**Finding the biaxial strain in the (001) plane that gives HgCdSe2 (P-4m2) a chosen in-plane stress**

The goal here is to find the biaxial strain in the (001) plane at which HgCdSe2 (P-4m2) has an in-plane stress of -0.14 GPa, within 0.04 GPa. We answer this with PBE, using Quantum ESPRESSO 7.5. The runs can only be made at the following settings: -1, -0.5, +0.5 and +1 %.

A first calculation at -1 % yields -0.37 GPa. At this point the value is too low. It is known that more stretching needs more tensile stress, so the search moves to +0.5 %. The result there is 0.19 GPa. From the last two runs, a linear estimate gives about -0.38 %. The run at -0.5 %, the nearest setting available, yields -0.16 GPa. That is close enough to -0.14 GPa, and no further runs are needed.

Here is an overview of all the runs, given in the same order as they were made.

| strain (%) | in-plane stress (GPa) |
|---|---|
| -1 | -0.37 |
| 0.5 | 0.19 |
| -0.5 | -0.16 |